# Screening tin-doped crystals for a chosen maximum gap near the Fermi level

The target is a maximum gap near the Fermi level of 2.5 eV, within 0.1 eV, among 13 tin-doped crystals. Each candidate is calculated separately with HSE06 in the unnamed plane-wave code.

Earlier calculations supply the following values of distance to the site's neighbours:

| candidate | crystal structure | defect | mean distance to neighbours (Å) |
|---|---|---|---|
| Al2O3 | Pbcn | Sn-doped, cell of 40 atoms | 2.160 |
| SrCaSb | I4/mmm | Sn-doped, cell of 30 atoms | 3.399 |
| SiGe9 | I-4 | Sn-doped, cell of 40 atoms | 2.593 |
| Sr3SiO | Imma | Sn-doped, cell of 40 atoms | 3.615 |
| MgPb5Se4S2 | C2/m | Sn-doped, cell of 48 atoms | 3.045 |
| MgB4 | Pnma | Sn-doped, cell of 40 atoms | 2.287 |
| CdS | wurtzite | Sn-doped, cell of 48 atoms | 2.759 |
| CuPN2 | I-42d | Sn-doped, cell of 40 atoms | 1.993 |
| LaVO4 | P2_1/c | Sn-doped, cell of 24 atoms | 1.972 |
| ZnS | zinc blende | Sn-doped, cell of 32 atoms | 2.722 |
| SiC | R3m | Sn-doped, cell of 40 atoms | 2.067 |
| SiN2 | Pa-3 | Sn-doped, cell of 48 atoms | 2.064 |
| BaLaAlS4 | P2_1/m | Sn-doped, cell of 28 atoms | 2.481 |

In earlier results for tin-doped crystals, distance to the site's neighbours and maximum gap near the Fermi level mostly move in opposite directions, a larger distance to the site's neighbours coming with lower values of maximum gap near the Fermi level. The next candidate is chosen accordingly.

The first candidate is Sn-doped MgB4, with a maximum gap near the Fermi level of 0.3 eV.

That is too low, so a crystal with a smaller distance to the site's neighbours comes next: Sn-doped CuPN2, with 1.993 Å. It gives 2.6 eV.

That meets the target of 2.5 eV, and the search stops after two runs.